Screening crystals of space group C2 by minimum direct gap

We want to find, among 13 crystals of space group C2, one with a minimum direct gap of 1.71 eV give or take 0.20 eV. Each candidate is calculated in turn using GPAW 26.7.0 with PBEsol.

Earlier calculations give the mean nearest-neighbour distance of all candidates, collected in the following table.

| candidate | mean nearest-neighbour distance (Å) |
|---|---|
| HfTiSe2S2 | 2.3230 |
| CO2 | 1.3856 |
| Ti2SiO6 | 1.7119 |
| Li6HS2Br | 2.1614 |
| SiGeSn2O8 | 1.7496 |
| Si3Ge5Sn2 | 2.4517 |
| Cu6HS2Cl | 1.9453 |
| Ti2GeO6 | 1.7804 |
| ZrSiO4 | 1.7082 |
| SiGeSn2Se4S4 | 2.2725 |
| Si2GeSnO8 | 1.6769 |
| K6HS2Cl | 2.8380 |
| Ge3Sn3N8 | 1.8971 |

Previous results for crystals of space group C2 show minimum direct gap mostly decreasing as mean nearest-neighbour distance increases, so the candidates are chosen with that in mind.

For Ti2SiO6, the first candidate, we get 3.74 eV. We need to come down, so we try Li6HS2Br, whose mean nearest-neighbour distance of 2.1614 Å is larger. The calculation gives 3.72 eV. That is too high, so we move to a crystal with a larger mean nearest-neighbour distance: Si3Ge5Sn2, at 2.4517 Å. It gives 0.62 eV. A straight line through the last two results puts the target at a mean nearest-neighbour distance of about 2.3496 Å. Of the candidates left, HfTiSe2S2 comes nearest with 2.3230 Å, and it gives 1.66 eV. This is the crystal we were looking for, and the search ends here.